The question addressed here is the biaxial strain in its plane needed for the electron affinity of SiP (single layer) to reach 3.842 eV within 0.002 eV. It is answered by r2SCAN calculations run in GPAW. Calculations are available only at -2, -1, 0, +1 and +2 %.

Beginning at +2 %, the calculation returns 4.062 eV. A value that is too high at the extreme setting of the range leaves only one direction open. The search continued with 0 % and obtained 3.907 eV.

From a linear estimate through the last two points, the target lies at about -0.8 %. The next run therefore uses -1 % and gives 3.847 eV. Since the last step did not go far enough, the setting is advanced to -2 %, which yields 3.835 eV. The search ends without a suitable setting. The target 3.842 eV lies between the results for the neighbouring settings -2 % and -1 %, but neither falls within the tolerance. The closest is -1 %, with 3.847 eV, and a straight line between the two results reaches the target at about -1.4 %.